# Finding the shear strain between [110] and [001] at which InP (zinc blende) reaches a set band gap

I want the shear strain between [110] and [001] that brings the band gap of InP (zinc blende) to 1.353 eV, within 0.007 eV, and I find it through HSE06 calculations in VASP. The crystal structures used here had been relaxed beforehand with r2SCAN. The workflow only runs at a fixed set of settings, so I can choose among 0, +1.2, +2.4 and +3.6 % and no other values.

The first run, at 0 %, gives 1.392 eV.

Because the first run, at the end of the range, gave a value that was too high, I could only move in one direction. I chose +1.2 % and obtained 1.351 eV.

With that, the target is met and no further runs are needed.